Here the goal is an electronic permittivity of 5.09, to within 0.08, among 8 crystals of three elements. I did the calculations one by one with r2SCAN in the unnamed plane-wave code.

From earlier calculations I already had the minimum direct gap of each candidate:

| candidate | structure | minimum direct gap (eV) |
|---|---|---|
| YGaO3 | R-3c | 4.942 |
| SiGeO4 | P2 | 5.156 |
| KInS2 | I4/mcm | 2.749 |
| LiBS2 | I-42d | 2.822 |
| Nb2MoO8 | Cmm2 | 2.082 |
| PbIF | P4/nmm | 2.428 |
| Si7SnC8 | Pm | 1.932 |
| NaYO2 | R-3m | 5.164 |

For crystals of three elements, earlier results show that those with a larger minimum direct gap mostly have a lower electronic permittivity, so I used that to guide the choice. I started with NaYO2, which gives 3.35. To bring the value up, LiBS2 is chosen for its smaller minimum direct gap (2.822 eV). Result: 5.10. This is the one, and the search ends here.